**Finding the strain along [001] under uniaxial stress that gives Ba2InSbSe5 (Cmc2_1) a chosen band gap**

Calculations with PBE0@PBE in GPAW 26.7.0 are used to find out at which strain along [001] under uniaxial stress the band gap of Ba2InSbSe5 (Cmc2_1) equals 2.044 eV, within 0.004 eV. A relaxation with PBEsol preceded these calculations and provided the crystal structures. Only the following settings are available for runs: 0, +0.75, +1.5 and +2.25 %.

The run at 0 % comes first and gives 2.014 eV. An initial calculation at the limit of the range gave a value below the target. Only settings in one direction are therefore left, and +1.5 % follows with 2.069 eV.

A straight line through the last two runs reaches the target at about +0.82 %. The nearest available setting is +0.75 %, which gives 2.042 eV. We have reached the target of 2.044 eV within the tolerance, which ends the search.